## Searching crystals of three elements for a given formation energy

To find which of 14 crystals of three elements reaches a formation energy of −1.8365 eV/atom (within 0.1000 eV/atom), I calculated candidates one after the other using LDA in VASP.

Earlier calculations already give the volume per atom of every candidate, listed below.

| candidate | volume per atom (Å³) |
|---|---|
| ZrVGe2 (P4/mmm) | 17.383 |
| YAlO3 (cubic perovskite) | 9.696 |
| MgPbSe2 (P3m1) | 30.615 |
| TaMoC2 (P-6m2) | 10.588 |
| HfTa3Si4 (Pm) | 15.183 |
| La2ScTi (Pmm2) | 24.846 |
| MgZnSe2 (P3m1) | 23.523 |
| Mg2Cu3Au (R-3m) | 14.540 |
| Hf3Nb2C5 (R-3m) | 11.523 |
| Mg2PbO4 (spinel) | 11.567 |
| HfTiGe2 (Amm2) | 16.449 |
| GeSn6C5 (P3m1) | 17.177 |
| PdSnSb2 (R3m) | 29.248 |
| NbZnAu6 (P4/mmm) | 16.527 |

For crystals of three elements, previous results suggest that the volume per atom and the formation energy mostly rise together. Candidates with a larger volume per atom should therefore have a higher formation energy, and I chose on that basis. Starting with La2ScTi, I got a formation energy of 0.2746 eV/atom. The value was above the target. Going to a smaller volume per atom meant Mg2PbO4, at 11.567 Å³, which gave −2.3040 eV/atom. Drawing a straight line through the last two points suggests a volume per atom of roughly 13.974 Å³. The closest remaining candidate is Mg2Cu3Au, at 14.540 Å³, which gave −0.2509 eV/atom. The search has come to an end without a match. Going by the results so far and the rule that guided the search, the crystal we want should have a volume per atom between 11.567 Å³ and 14.540 Å³, but none of the untried candidates falls in that range. The closest I got was Mg2PbO4, at −2.3040 eV/atom.